Finding the strain along [001] under uniaxial stress that gives ZrHfN2 (C2/m) a chosen volume per atom

The goal here is to find the strain along [001] under uniaxial stress at which ZrHfN2 (C2/m) has a volume per atom of 11.76 Å³, within 0.02 Å³. We answer this with PBE, using the unnamed plane-wave code. Keep in mind that the settings are fixed in advance. Only -3, -1.5, 0, +1.5 and +3 % can be used.

As a starting point, we take 0 %. The result is 11.95 Å³. We know that stretching a crystal usually gives it more volume. With the current value too high, this points to -1.5 % as the next setting, which gives 11.85 Å³. A linear estimate from the last two runs puts the target near -2.9 %. The nearest setting we can use is -3 %. It gives 11.75 Å³. The run at -3 % gives 11.75 Å³, which is close enough to 11.76 Å³. In total, the search took three runs.